Which of 15 crystals of space group Pbam reaches a formation energy of -1.876 eV/atom, within 0.080 eV/atom? We answer by computing candidates in turn with PBEsol in Quantum ESPRESSO. For guidance, the known mean atomic mass of each candidate appears below.

```
candidate	mean atomic mass (u)
Tl4PbI6	162.37
Ca2SnO4	37.55
Nb2O5	37.97
Al2Ga2Bi2S9	59.99
V2O5	25.98
K4PbI6	102.27
Ta2O5	63.13
In4PbI6	129.81
Cd2SnO4	58.22
Nb2Pd3S8	58.58
Zn2SiO4	31.83
Al2Ga2Bi2O9	50.36
Cs2HgSe2	124.87
V2Se5	70.96
Nb2Pd3Se8	87.45
```

Among crystals of space group Pbam, those with a higher mean atomic mass mostly have a higher formation energy, according to earlier results. The search uses this trend.

1. We start with Ca2SnO4, which gives -2.571 eV/atom.
2. The result undershoots. A higher mean atomic mass should help, so we take V2Se5 (70.96 u). It returns -0.322 eV/atom.
3. A straight line through the last two results puts the target at a mean atomic mass of about 47.87 u. Among the remaining candidates, Al2Ga2Bi2O9 comes nearest, at 50.36 u. It gives -2.106 eV/atom.
4. The last two results define a straight line. It meets the target at a mean atomic mass of roughly 53.02 u. We take Cd2SnO4 (58.22 u), the nearest candidate left, and obtain -1.377 eV/atom.

A total of four runs did not yield the wanted crystal. The search rule, together with these results, points to a mean atomic mass between 50.36 u and 58.22 u. None of the untried candidates has a mean atomic mass within these bounds. The result closest to the target was that of Al2Ga2Bi2O9, at -2.106 eV/atom.